For Ga2O3 (C2/m), we are looking for the biaxial strain in the (001) plane that gives a minimum direct gap of 2.057 eV within 0.030 eV. Each run is a PBEsol+D3 calculation in GPAW. Before these calculations, we relaxed all structures with r2SCAN. The available settings are 0, +1.2, +2.4 and +3.6 %, and nothing in between can be run.

Starting from 0 %, we get 2.236 eV.

A value that is too high from the very end of the range narrows things down to one side. Our next run therefore used +2.4 %, and it returned 1.853 eV.

Following a straight line through the last two runs, the target should be near +1.1 %. At +1.2 %, the nearest setting available, we get 2.058 eV.

That is within the tolerance, so the search ends here after three runs.